Which of 14 crystals of four elements had a mean nearest-neighbour distance of 1.7055 Å, within 0.0300 Å? To find out, we calculated the mean nearest-neighbour distance of one candidate at a time, using PBE in CP2K. The mean atomic mass of each candidate was known beforehand and is listed below.

```
candidate,mean atomic mass (u)
LaTiAl2O6 (P3m1),33.7
LaYGa4Pt4 (P4mm),128.7
CsPbIBr2 (Pmmm),125.4
HfTi3As3C (R3m),69.9
Sr2TiBiO6 (P4/mmm),52.8
CoNiRu2Si8 (P2/m),45.4
In5Ag4Au2Sn (Cm),126.5
K2Y2S3O (Pm),46.0
NbCrSiC (Pmm2),46.2
AlGaB2As4 (Pmm2),52.3
HfTiTa2N4 (Pmm2),80.5
KCrP2O7 (C2),24.1
Li2MgGe2Sn (R3m),50.4
LaTi2S4I (P4/mmm),61.2
```

We used a trend seen in earlier results for crystals of four elements: those with a higher mean atomic mass mostly had a larger mean nearest-neighbour distance. This guided which candidate we picked.

The first candidate was LaYGa4Pt4, and its mean nearest-neighbour distance came out as 2.6644 Å. This was too high, so next we chose a crystal with a lower mean atomic mass: CoNiRu2Si8, whose mean atomic mass is 45.4 u. It gave 2.3379 Å. The result was above the target. We therefore picked KCrP2O7, with a lower mean atomic mass of 24.1 u, and got 1.6994 Å. This was the crystal we had been looking for, so the search stopped here.